### Crystals of space group R3m that contain oxygen screened for Fermi velocity

The task is to find which of 8 crystals of space group R3m that contain oxygen has a Fermi velocity of 4.2 ×10⁵ m/s, within 0.1 ×10⁵ m/s. The Fermi velocity is calculated for one candidate at a time with PBEsol in SIESTA 5.4.2. Values of mean nearest-neighbour distance for each candidate, from earlier calculations, are listed below.

| candidate | mean nearest-neighbour distance (Å) |
|---|---|
| InCuSO | 2.28 |
| CoPdSeO | 2.06 |
| AlCuO2 | 1.83 |
| CuPtSeO | 2.07 |
| CoPtSeO | 2.05 |
| GaAgSeO | 2.37 |
| AlAuO2 | 1.90 |
| ZnPtSeO | 2.07 |

For crystals of space group R3m that contain oxygen, earlier results indicate that a larger mean nearest-neighbour distance mostly goes with a higher Fermi velocity. The next candidate is chosen on this basis. AlAuO2 is calculated first and gives 1.0 ×10⁵ m/s. Since the value is below the target, InCuSO is chosen next for its larger mean nearest-neighbour distance of 2.28 Å. It yields 3.4 ×10⁵ m/s. Too low. Moving to a larger mean nearest-neighbour distance, the next run is GaAgSeO (mean nearest-neighbour distance 2.37 Å), with a result of 4.2 ×10⁵ m/s. The crystal therefore matches the target, and no further candidates are needed.